# Tuning the volume per atom of FeCoNi (I4mm) through the pressure

Our question concerns FeCoNi (I4mm): what pressure brings its volume per atom to 11.138 Å³, give or take 0.050 Å³? To find out, we run MACE-MPA-0 calculations in MACE 0.3.16. The calculations in this exercise can only be run at the following settings: 0, 4, 8, 12 and 16 GPa.

The first calculation, at 0 GPa, yields 11.283 Å³. Since the value is too high and pressure lowers the volume per atom, there is no need to test settings on the other side. The next run, at 8 GPa, produces 10.808 Å³.

Fitting a straight line through the last two runs, we expect the target at about 2.4 GPa, so the next run is at 4 GPa, the nearest possible setting. It gives 11.033 Å³. Since 0 GPa and 4 GPa are neighbouring settings and neither of their results comes within the tolerance of the target, there is nothing left to try, even though the target of 11.138 Å³ lies between them. We therefore record 4 GPa, with 11.033 Å³, as the closest setting, and note that linear interpolation puts the target at about 2.3 GPa.

The following table gathers the runs just described, keeping the order in which they were done.

```
pressure (GPa)  volume per atom (Å³)
0                             11.283
8                             10.808
4                             11.033
```